Which of 12 crystals of space group P-3m1 has a volume per atom of 8.6 Å³, within 0.6 Å³? The volume per atom is calculated for one candidate at a time, with PBEsol in VASP 6.6.1. Known values of the mean atomic mass for the candidates are given in the following table.

| candidate | mean atomic mass (u) |
|---|---|
| NiAg2PdSn4 | 106.96 |
| V2CN | 31.98 |
| Al2Ni9Ge | 54.57 |
| Rb2ZnCoCl6 | 50.79 |
| TiAlMoC | 45.70 |
| Li4ZnFeO4 | 21.30 |
| NbPbC2 | 81.03 |
| CdCu2SiO4 | 41.45 |
| CaZn2Sb2 | 82.87 |
| Bi4TeSe | 173.75 |
| Fe8CoNi3 | 56.81 |
| Cr2MoO9 | 28.66 |

The choice was guided by earlier results for crystals of space group P-3m1, in which the volume per atom is mostly larger where the mean atomic mass is higher.

For the first candidate, CdCu2SiO4, a value of 11.8 Å³ is found.

The last value lies above the target. Moving to a lower mean atomic mass, Li4ZnFeO4 (21.30 u) is calculated, and 8.6 Å³ is obtained.

The target 8.6 Å³ is thereby met, so this crystal was taken as the one looked for.